Which of 12 crystals of space group P3m1 that contain sulfur has a band gap of 0.93 eV, within a tolerance of 0.06 eV? To answer this, the band gap is computed for each candidate in turn with r2SCAN in Quantum ESPRESSO 7.5. The crystal structures used in these calculations had previously been relaxed with PBEsol.

The mean atomic mass of each candidate is already known and is listed in the following table.

| candidate | mean atomic mass (u) |
|---|---|
| ZnBeS2 | 34.63 |
| ZnHgS2 | 82.52 |
| Cd4HgS5 | 81.05 |
| HgSiCS | 68.19 |
| CaZn2Cd3S6 | 58.37 |
| MgZnHgS3 | 64.41 |
| CdZnS2 | 60.48 |
| NaLiS2 | 23.51 |
| ZnSiCS | 34.38 |
| ZnCd2HgS4 | 77.38 |
| Zn5CdS6 | 52.64 |
| ZnCd2S3 | 64.40 |

Earlier results for crystals of space group P3m1 that contain sulfur show that those with a higher mean atomic mass mostly have a smaller band gap, and this tendency guides the choice of candidates. Starting with ZnSiCS, the calculated band gap amounts to 1.74 eV. Because this value is above the target, the next calculation concerns Zn5CdS6, whose mean atomic mass is higher, at 52.64 u. It returns 2.18 eV. Against the expectation from the rule of thumb, Zn5CdS6 gives a value further from the target. The mean atomic mass is therefore not the sole factor, and the search proceeds. Since the value exceeds the target, the search turns to a crystal with a higher mean atomic mass, namely ZnHgS2 (82.52 u). The result is 0.75 eV. Joining the last two results by a straight line indicates a mean atomic mass of roughly 78.76 u for the target. The nearest remaining candidate is ZnCd2HgS4 (77.38 u), which gives 0.95 eV. The result matches the target of 0.93 eV, so this crystal is the one sought, found after four runs.